Identifying a crystal with a prescribed density of states near the Fermi level among crystals that contain tungsten

Which of 9 crystals that contain tungsten has a density of states near the Fermi level of 0.8 states/eV per atom, within a tolerance of 0.1 states/eV per atom? To answer this, the density of states near the Fermi level of individual candidates is calculated in turn with revPBE in GPAW 26.7.0. The crystal structures used in these calculations had previously been relaxed with PBEsol. The following table lists the known mean atomic mass of each candidate.

| candidate | structure | mean atomic mass (u) |
|---|---|---|
| HfWCN | P4/mmm | 97.1 |
| NbWMo2 | P2/m | 117.2 |
| ZrHfWC3 | P3m1 | 81.6 |
| NbWAsP3 | Cm | 74.1 |
| FeW3 | R-3m | 151.8 |
| WMoSi3Ge | Cm | 72.8 |
| CuRuW2 | I4/mmm | 133.1 |
| CrWN2 | Pmm2 | 66.0 |
| TiWSi2 | Imm2 | 72.0 |

In selecting candidates, use is made of the observation, based on earlier results for crystals that contain tungsten, that a higher mean atomic mass is mostly associated with a higher density of states near the Fermi level. The first candidate is CrWN2, with a density of states near the Fermi level of 0.6 states/eV per atom. The result is below the target, which points to a crystal with a higher mean atomic mass. For HfWCN, with a mean atomic mass of 97.1 u, the value obtained is 0.5 states/eV per atom. The value obtained for HfWCN moved in the wrong direction, indicating that the mean atomic mass is not all that governs the result. Since the result falls short of the target, the next candidate is chosen with a higher mean atomic mass. This is CuRuW2, with a mean atomic mass of 133.1 u, and its calculation yields 0.8 states/eV per atom. With this result, the crystal sought has been found, the target of 0.8 states/eV per atom having been met after three runs.